For Fe2BiP (P-6m2), the pressure is sought at which the Fermi velocity equals 2.271 ×10⁵ m/s to within 0.010 ×10⁵ m/s. The calculations employ PBE and were run in SIESTA. Only the settings 0, 2.5, 5 and 7.5 GPa are open to calculation in the present work.

The initial run was made at 0 GPa and produced 2.080 ×10⁵ m/s. The starting setting was the most extreme one available. Its value fell short of the target. Settings on the far side do not exist, so the search moved the other way. With 2.5 GPa, the value is 2.143 ×10⁵ m/s. A straight line through the last two runs reaches the target at about 7.6 GPa. The nearest available setting is 7.5 GPa, which gave 2.276 ×10⁵ m/s. This value agrees with the target of 2.271 ×10⁵ m/s within the tolerance, and the search ends here.